Tuning the minimum direct gap of ZnTe (zinc blende) through the biaxial strain in the (001) plane

We look for the biaxial strain in the (001) plane that brings the minimum direct gap of ZnTe (zinc blende) to 0.91 eV (tolerance 0.01 eV), calculating with AM05 in VASP 6.6.1. Relaxation of the structures was done separately, with PBE. Only a fixed set of settings can be run here: -0.75, 0, +0.75 and +1.5 %.

Run one is at 0 % and yields 1.05 eV. That is too high. One run alone does not tell which way to go, so the next is at -0.75 %. It gives 1.06 eV. The result moved away from the target, so we go to the other side, at +1.5 %, and get 0.91 eV. That is within the tolerance, so the search stops here.